Tuning the mean nearest-neighbour distance of GaIn2As2N (Imm2) by biaxial strain in the (010) plane

Looking for the biaxial strain in the (010) plane that gives GaIn2As2N (Imm2) a mean nearest-neighbour distance of 2.304 Å (within 0.001 Å). Using PET-OMat-S in UPET. Settings are limited to 0, +0.8, +1.6 and +2.4 %. Other values cannot be run.

Initial setting 0 %. Got 2.287 Å. Value too low at this point. Stretching a crystal usually moves its atoms apart, so we try +0.8 % next. The run gives 2.296 Å. By a straight line through the last two points, the target lies at about +1.51 %. The run at +1.6 %, the closest setting available, gives 2.304 Å. That is within the tolerance. We stop here.